For ZnHgSe2 (P3m1), the strain along [1-100] under uniaxial stress is sought at which the transverse strain equals -0.569 % to within 0.080 %. Each run uses PBEsol in Quantum ESPRESSO. Calculations are available only at -2.4, -1.2, +1.2 and +2.4 %.

A first calculation at +1.2 % gives -0.423 %.

Given that a crystal that is stretched in one direction usually shrinks across it and that the present value is too high, the next run uses +2.4 %. Its result is -0.828 %.

No setting meets the target. The target lies between the results for the neighbouring settings +1.2 % and +2.4 %, but neither is within the tolerance. The closest is +1.2 %, with -0.423 %. Linear interpolation between the two results reaches -0.569 % at about +1.6 %.